# Setting pressure so that NaCl (rock salt) has the wanted band gap

Question: at which pressure does the band gap of NaCl (rock salt) reach 6.278 eV, within 0.050 eV? Answered with SCAN calculations in VASP 6.6.1. The available settings are 0, 2, 4, 6 and 8 GPa, and no runs can be made at other values.

Run 1 at 0 GPa yields 6.058 eV.

The first run used a setting at one end of the available range, and its value came out too low. Only settings on one side remain, so the next run uses 4 GPa. It gives 6.579 eV.

On a straight line through the last two runs, the target falls at about 1.7 GPa. The run at 2 GPa, closest to that, gives 6.311 eV.

This meets the target within the tolerance, and no further runs are needed.

The table gives every run in the order it was carried out.

```json
[
  {"pressure (GPa)": 0, "band gap (eV)": 6.058},
  {"pressure (GPa)": 4, "band gap (eV)": 6.579},
  {"pressure (GPa)": 2, "band gap (eV)": 6.311}
]
```